The question is this. At which biaxial strain in the (100) plane does the density of MgGeP2 (I-42d) reach 3.03 g/cm³, within 0.01 g/cm³? Calculations with HSE06 in the unnamed code will answer it. Calculations are available only at the following settings: -2, -1, 0, +1 and +2 %.

We begin at 0 %. The result is 2.99 g/cm³. The current value is too low. We recall that stretching a crystal usually lowers its density. This points to -1 % as the next setting, and the calculation gives 3.03 g/cm³. That value falls within the tolerance, and the search stops here.